A target work function among films that contain silicon

Which of 11 films that contain silicon reaches a work function of 4.71 eV, within 0.03 eV? We answer by computing candidates in turn with PBE in VASP 6.6.1. Previous calculations provide the mean nearest-neighbour distance for all candidates. The table below collects them.

```json
[
  {"candidate": "TiPtSi2(010)", "crystal structure": "–", "film": "9 Å, Si at the surface", "mean nearest-neighbour distance (Å)": 2.4214},
  {"candidate": "Ti2PdPtSi4(010)", "crystal structure": "–", "film": "13 Å, Pd at the surface", "mean nearest-neighbour distance (Å)": 2.5004},
  {"candidate": "HfSi(10-10)", "crystal structure": "NiAs type", "film": "6.5 Å", "mean nearest-neighbour distance (Å)": 2.6635},
  {"candidate": "TiTa2Si6(001)", "crystal structure": "C222", "film": "13.2 Å", "mean nearest-neighbour distance (Å)": 2.5784},
  {"candidate": "CoIrSi4(101)", "crystal structure": "P4/mmm", "film": "9.6 Å", "mean nearest-neighbour distance (Å)": 2.3291},
  {"candidate": "NiPdSiGe(010)", "crystal structure": "Pmn2_1", "film": "17.2 Å", "mean nearest-neighbour distance (Å)": 2.3870},
  {"candidate": "TaSi2(0001)", "crystal structure": "P6_222", "film": "6.6 Å", "mean nearest-neighbour distance (Å)": 2.6091},
  {"candidate": "Pt2SiGe(100)", "crystal structure": "Pmn2_1", "film": "9.1 Å", "mean nearest-neighbour distance (Å)": 2.4341},
  {"candidate": "CoNiSiGe(010)", "crystal structure": "P2_1/m", "film": "9.7 Å", "mean nearest-neighbour distance (Å)": 2.2669},
  {"candidate": "TiTa2Si4Ge2(001)", "crystal structure": "C222", "film": "20.1 Å", "mean nearest-neighbour distance (Å)": 2.5953},
  {"candidate": "PtSi(010)", "crystal structure": "Pnma", "film": "7.3 Å", "mean nearest-neighbour distance (Å)": 2.3902}
]
```

Among films that contain silicon, those with a larger mean nearest-neighbour distance mostly have a smaller work function, according to earlier results. The search uses this trend.

The search begins with HfSi(10-10). Its work function is 4.47 eV.

This falls short of the target. The next candidate has a smaller mean nearest-neighbour distance. We choose TiTa2Si4Ge2(001), with 2.5953 Å, which yields 4.18 eV.

TiTa2Si4Ge2(001) departs from the expected trend. Its result lies further from the target. Other factors besides the mean nearest-neighbour distance must matter. Since the value is below the target, we try NiPdSiGe(010), with a smaller mean nearest-neighbour distance of 2.3870 Å. This gives 4.71 eV.

This crystal is therefore the one sought, and the search ends.